## Setting the volume per atom of ZnS (zinc blende) by varying the biaxial strain in the plane normal to [111]

The volume per atom of ZnS (zinc blende) depends on the biaxial strain in the plane normal to [111]. Runs with PBEsol in the unnamed code are used to find where it comes to 18.90 Å³, within 0.10 Å³. Runs can only be done at -2.08, 0, +1.25 and +2.08 %. Nothing in between is available.

Starting at 0 %, the calculation returns 19.21 Å³.

The value so far is too high. Since stretching a crystal usually gives it more volume, the next run moves to −2.08 %, which gives 18.68 Å³. Neither −2.08 % nor 0 %, adjacent among the available settings, gives a result within the tolerance, although their results enclose 18.90 Å³. The closer of the two is −2.08 % with 18.68 Å³. A linear estimate places the crossing at about −1.22 %.